We have 11 crystals of two elements and want one with a linear thermal expansion coefficient at 300 K of 9.2 ×10⁻⁶/K, allowing 0.9 ×10⁻⁶/K. Calculations with PET-OMAD-S in UPET 0.3.1 are made for one candidate at a time.

Earlier calculations have already provided the Debye temperature for all candidates. They are collected in the following table.

| candidate | elastic Debye temperature (K) |
|---|---|
| V2In (I4/mmm) | 397.6 |
| SrB6 (Pm-3m) | 866.6 |
| NaLi5 (P-62m) | 275.2 |
| SiO2 (Pa-3) | 1187.0 |
| BaLi (CsCl type) | 140.3 |
| Li3In2 (R-3m) | 272.0 |
| GaP (wurtzite) | 397.5 |
| TiAu (P4/nmm) | 308.5 |
| CaTe (rock salt) | 251.5 |
| VMo (CsCl type) | 337.6 |
| Al3Pd5 (Cmmm) | 376.4 |

For crystals of two elements, earlier results suggest that Debye temperature and linear thermal expansion coefficient at 300 K mostly move in opposite directions. A candidate with a higher Debye temperature is therefore likely to have a smaller linear thermal expansion coefficient at 300 K, and we choose accordingly.

First we calculate Al3Pd5 and find 12.2 ×10⁻⁶/K. The result is above the target. We therefore try V2In, with a higher Debye temperature of 397.6 K, and obtain 8.8 ×10⁻⁶/K. This crystal meets the requirement, which completes the search.